### Search over biaxial strain in the (100) plane for a target volume per atom of HfTiSi2 (P2_1/m)

The question addressed is at which biaxial strain in the (100) plane the volume per atom of HfTiSi2 (P2_1/m) reaches 16.213 Å³, within 0.030 Å³. This is answered by PBEsol calculations in SIESTA. Calculations can be carried out only at the following settings: 0, +1, +2 and +3 %.

A first run was made at 0 %, giving 15.756 Å³. The result so far is too low. Given that stretching a crystal usually gives it more volume, the appropriate next setting is +1 %, and the value obtained with it is 15.988 Å³. The linear estimate based on the last two runs is about +2.0 %. Since +2 % is the nearest available setting, it was chosen, giving 16.221 Å³. The tolerance is met, so the search is ended here.